Effect of share of Si replaced by P on the lattice parameter a of Si10GeSn (Cm), with a target value in view

I search for the share of Si replaced by P that brings the lattice parameter a of Si10GeSn (Cm) to 14.48 Å ± 0.02 Å, calculating with PET-MAD-S 1.6 in UPET 0.3.1. The settings I can compute are limited to 0, 3.33, 5 and 10 %.

Run one, at 10 %: 14.44 Å. My first run used the setting at one end of the range, and its result came out too low. That leaves only settings on one side, so I ran 5 % next, which gives 14.54 Å. Outcome: no suitable setting. 5 % and 10 % are neighbouring settings whose results enclose 14.48 Å, but each misses the tolerance. Best of the two is 10 % (14.44 Å). By linear interpolation the target would be met at about 8.0 %.